Adjusting share of Zr replaced by Hf to reach a target formation energy in Zr3Ti5N4 (Amm2)

Target for this search: a formation energy of -1.423 eV/atom for Zr3Ti5N4 (Amm2), within 0.001 eV/atom, set by choosing the share of Zr replaced by Hf. The runs are done with PBEsol in VASP. Runs are possible only at the following settings: 0, 33.3, 66.7 and 100 %.

Starting at 0 %, the calculation gives -1.416 eV/atom. Starting from an end setting gave a result that is too high. The search therefore proceeds in the one direction left open, to 66.7 %, where the result is -1.431 eV/atom. Next, 33.3 % is chosen as the setting nearest to 31 %, where a straight line through the last two runs meets the target. It gives -1.423 eV/atom. This lies within the tolerance, so the search ends here.